We search for the strain along [001] under uniaxial stress at which the transverse strain of Al3Cu4 (I4/mmm) reaches -0.204 % within 0.040 %, using r2SCAN calculations in VASP 6.6.1. The available settings are limited to -1, -0.5, +0.5 and +1 %.

At -0.5 %, the first calculation yields 0.208 %. The current value is too high. Since a crystal that is stretched in one direction usually shrinks across it, the next run uses +1 % and gives -0.400 %. A linear estimate from the last two runs places the target near +0.52 %. We run the closest available setting, +0.5 %, and obtain -0.204 %. The search therefore ends after three runs, since the result falls within the tolerance.